# Identification of a crystal with a specified minimum direct gap among crystals that contain cadmium

For 9 crystals that contain cadmium, the task is to find one whose minimum direct gap equals 0.935 eV within 0.100 eV, by calculating the minimum direct gap of single candidates in Quantum ESPRESSO 7.5 with PBE+D3(BJ). The following values of formation energy were taken from earlier calculations on the candidates.

\begin{tabular}{lrr}
\hline
candidate & structure & formation energy (eV/atom) \\
\hline
CdPbTe2 & R3m & -0.128 \\
CaCdCl4 & C2/m & -1.866 \\
CdI2 & R3m & -0.879 \\
Mg2CdCl6 & C2/m & -1.749 \\
MgCdCl4 & P2/c & -1.597 \\
CdPTe3 & C2/m & -0.013 \\
CdBiClO2 & P2\_1/m & -1.259 \\
ZnCd2Br6 & P-3m1 & -1.044 \\
CdSnO2 & P4/nmm & -1.033 \\
\hline
\end{tabular}

Among crystals that contain cadmium, a higher formation energy has mostly been found together with a smaller minimum direct gap in earlier results, and the search is guided accordingly.

A first calculation for CaCdCl4 gave a minimum direct gap of 3.793 eV. As the last result is too high, CdI2, with a higher formation energy (-0.879 eV/atom), was calculated next and gave 2.372 eV. To bring the value down, the search moved to a higher formation energy: CdPbTe2, with -0.128 eV/atom, gave 0.876 eV. This crystal reproduces 0.935 eV within the tolerance and is therefore the one that was looked for.